Calculations with PBE in VASP 6.6.1 are used to find the share of Ni replaced by Ir at which the mean nearest-neighbour distance of Ni2SiGe (Pmm2) comes to 2.43 Å, to within 0.01 Å. Calculations are available only at 0, 25, 50, 75 and 100 %.

Initially, a run is made at 100 %. It returns 2.51 Å.

A value that is too high at the very edge of the range leaves only one direction open. Accordingly, 75 % is tried next, with a result of 2.49 Å.

The target has not yet been reached, although the last step went the right way. The next calculation is carried out beyond the previous setting, at 25 %, giving 2.43 Å.

The result meets the target of 2.43 Å within the tolerance, so the search stops after three runs.